The question is: what pressure brings the volume per atom of MgO (rock salt) to 9.27 Å³, to within 0.03 Å³? The calculations use PW91 in SIESTA 5.4.2. The available settings are 0, 3, 6 and 9 GPa. Values between them cannot be run.

We start at 0 GPa. The result is 9.79 Å³. At this point the result is too high. It is known that pressure lowers the volume per atom. Applying this, the next setting is 3 GPa, and the run gives 9.59 Å³. A straight line through the last two runs reaches the target at about 7.8 GPa. The nearest available setting is 9 GPa, and it gives 9.25 Å³. This result is within the tolerance, and the search ends after three runs.